# Searching among crystals that contain lead for a chosen effective hole mass

Calculations with SCAN in VASP 6.6.1, made one candidate at a time, are used to find which of 13 crystals that contain lead reaches an effective hole mass of 0.21 mₑ, within 0.05 mₑ. The band gap of every candidate is known from earlier calculations and is listed here.

```
candidate,structure,band gap (eV)
CsPbBr3,Pnma,3.18
LaTiAlPbO6,F-43m,2.96
NiWPb2O6,Fm-3m,2.30
Sr2ZrPbO6,Fm-3m,2.91
RbPbBr3,cubic perovskite,1.89
PbS,P6_3/mmc,1.61
CsPbI2Br,P4/mmm,1.57
TaPb2BiO6,C2/m,1.92
ZrAl2PbO6,R32,2.46
CsPbCl3,cubic perovskite,2.30
Ti2SnPbO6,P4/mmm,1.58
CdPbS2,R3m,1.20
Pb2SeSO6,Pm,3.38
```

Previous results for crystals that contain lead suggest a useful rule: where the band gap is larger, the effective hole mass is mostly larger too. The search makes use of this.

Beginning with LaTiAlPbO6, we obtain an effective hole mass of 0.91 mₑ. The last result is too high. Going to a smaller band gap means CsPbCl3, with 2.30 eV, and its result is 0.20 mₑ. At 0.20 mₑ, CsPbCl3 is close enough to 0.21 mₑ, so the search ends after two runs.